Determination of the biaxial strain in the (001) plane at which ZnCd3S4 (Pm) attains a target strain normal to the plane

The question addressed was at which biaxial strain in the (001) plane the strain normal to the plane of ZnCd3S4 (Pm) attains −0.822 %, within 0.080 %. It was answered by PET-MAD-S 1.6 calculations performed with UPET 0.3.1. The accessible settings are restricted to -1, -0.5, +0.5 and +1 %, and no runs are possible at any other value.

The starting point was −1 %, for which 0.843 % was found. So far the result is too high. It is known that a crystal that is stretched in a plane usually gets thinner across it. Accordingly, −0.5 % is chosen as the next setting, and 0.422 % is obtained. The last two results, joined by a straight line, place the target at about +0.98 %. At +1 %, the nearest setting available, −0.850 % was obtained. This lies within the tolerance, and the search is ended.